### Finding the biaxial strain in the (001) plane that gives MnFeAs (P4/nmm) its wanted density

This search asks at which biaxial strain in the (001) plane MnFeAs (P4/nmm) reaches a density of 7.433 g/cm³, within 0.008 g/cm³. UPET with PET-OMat-S supplies the values. Only the settings 0, +0.5, +1 and +1.5 % are available for a run, and the search stays within them.

Starting at 0 %, we find 7.537 g/cm³.

So far the value is too high. We know that stretching a crystal usually lowers its density. This points to +1 % as the next setting, and it yields 7.430 g/cm³.

This lies within the tolerance, so the search stops after two runs.

An interpolation between the runs places exactly 7.433 g/cm³ at about +0.972 %.